Problem: at which strain along [001] under uniaxial stress does the Fermi velocity of NiSe (P4_2/mmc) reach 1.766 ×10⁵ m/s, within 0.020 ×10⁵ m/s? Calculations with PBEsol in SIESTA 5.4.2 answer this. The calculations are restricted to the settings -3, -1.5, 0, +1.5 and +3 %.

Starting at +1.5 % gives 2.094 ×10⁵ m/s. The value lies above the target. With only one run, the direction is unknown, so +3 % is tried next. It yields 2.216 ×10⁵ m/s.

Fitting a straight line to the last two runs gives roughly -2.5 %. The closest setting is -3 %, where the value is 1.752 ×10⁵ m/s. With 1.752 ×10⁵ m/s at -3 %, the condition is fulfilled after three runs.

All runs are summarised below, in the order of execution.

```
strain (%)  mean Fermi velocity (×10⁵ m/s)
1.5                                  2.094
3                                    2.216
-3                                   1.752
```